Screening crystals that contain sulfur by minimum direct gap

I searched 10 crystals that contain sulfur for a minimum direct gap of 2.48 eV, allowing 0.06 eV. The calculations were made with PBEsol in GPAW, one candidate after another. For the structures themselves, I relied on an earlier relaxation with PBE.

For all candidates the mean atomic mass was already available, as follows:

```
candidate,structure,mean atomic mass (u)
NaBiS2,Fdd2,74
Mg3Se2S,Imm2,44
Al2CdS4,spinel,42
MgPbSeS,R3m,86
GeSeS,I2_12_12_1,61
TlReS4,I4_1/amd,86
SnSeS,I2_12_12_1,77
In2HgS4,P-42m,80
SiSeS,I2_12_12_1,46
CuBiSCl2,Cmcm,75
```

To choose the next candidate, I relied on earlier results for crystals that contain sulfur: those with a higher mean atomic mass mostly show a smaller minimum direct gap.

The first candidate was GeSeS, for which the minimum direct gap came out as 1.82 eV. That is too low, so I took a crystal with a lower mean atomic mass next: Mg3Se2S, with a mean atomic mass of 44 u. It gave 2.54 eV. The search can stop here, as this crystal matches the target value, 2.48 eV.